Using tblite with GFN1-xTB, we determine the biaxial strain in the (001) plane at which the density of WSeS (Cm) comes to 9.01 g/cm³, allowing a tolerance of 0.03 g/cm³. Runs are limited to -2, -1, 0, +1 and +2 %, and no intermediate settings are available.

Starting at 0 %, we obtain 9.17 g/cm³. So far the value is too high. It is known that stretching a crystal usually lowers its density. The search therefore moves to +2 %, which gives 8.88 g/cm³. A straight line through the last two runs reaches the target at about +1.1 %. The nearest available setting is +1 %, which gives 9.02 g/cm³. The target value is thus reached within the tolerance, and the search ends at this point.

All runs mentioned in this section appear in the table that follows, arranged in the order of their execution.

```
strain (%),density (g/cm³)
0,9.17
2,8.88
1,9.02
```